For LaHS (P4/nmm), the thickness of a film with (100) faces is sought at which the electron affinity equals 2.83 eV to within 0.01 eV. The calculations use PBE in the unnamed code. Runs can be carried out at the following settings only: 4.1, 8.1, 12.2 and 16.3 Å.

At 8.1 Å, the first calculation yields 2.86 eV. As the value is above the target and one run cannot show the direction, the next run is at 16.3 Å. The result is 3.14 eV. The direction was wrong, and so the next run is made at 4.1 Å. It yields 2.83 eV. This is within the tolerance, and the search ends here.